Our target is a density of 5.583 g/cm³ for Sc2AlInN4 (R-3m), with a tolerance of 0.007 g/cm³. The quantity to vary is the strain along [0001] under uniaxial stress. Calculations are done with PBEsol in VASP 6.6.1. Only the settings -2, -1, 0, +1 and +2 % are available for the calculations.

At 0 %, the calculation gives 5.512 g/cm³. The value so far is too low. We know that stretching a crystal usually lowers its density. This tells us which side to search. The next setting is -1 %, and it gives 5.546 g/cm³. From the last two points, a straight line predicts the target at roughly -2.1 %. We choose -2 %, which is closest. The result is 5.579 g/cm³. This lies within the tolerance, so we are done.